# Finding the share of S replaced by Se at which HgS (zinc blende) reaches a wanted Debye temperature

This search targets a Debye temperature of 157 K (within 1 K) for HgS (zinc blende), varying the share of S replaced by Se. All runs use PBEsol in VASP. Runs can be performed at 0, 25, 50, 75 and 100 %, but not at any intermediate setting.

The first calculation, at 0 %, yields 165 K.

The first run used an end setting of the range and gave a value that is too high, so only settings on one side remain. We therefore continue with 50 %, which gives 152 K.

A straight line through the last two runs reaches the target at about 31 %. The nearest available setting, 25 %, gives 157 K.

That result meets the target of 157 K within the tolerance, and we stop after three runs.

Below is a summary of every run so far, listed in the order they were done.

```
share replaced (%),elastic Debye temperature (K)
0,165
50,152
25,157
```